In this exercise, the band gap of 12 crystals that contain tin is calculated candidate by candidate with WC in SIESTA 5.4.2, until one is found at 1.230 eV within 0.100 eV.

The table below lists the volume per atom of the candidates, as obtained in earlier calculations.

```
candidate,structure,volume per atom (Å³)
Sr2NbSnO6,P4/mmm,13.620
SnO,rock salt,16.179
SrZr2SnO6,Cmmm,13.749
LaSn3,Cu3Au type,26.968
SiGe2SnO8,P-1,9.885
Ba4ZrSnO8,C2/m,16.543
Si2SnO6,C2,13.349
InSn,NiAs type,28.706
MgCu2SnS4,I-4,20.600
Ag3Sn,Imm2,18.432
Ba2TiSnO6,Fm-3m,13.459
TiSnPb2O6,Amm2,13.278
```

The choice is guided by a tendency seen in earlier results for crystals that contain tin: a larger volume per atom mostly goes with a smaller band gap.

The search starts at SnO, whose calculated band gap is 0.000 eV.

Since the value is too low, the next candidate should have a smaller volume per atom. We choose SiGe2SnO8 (9.885 Å³), which gives 1.227 eV.

This crystal is therefore the one sought, and the search ends here.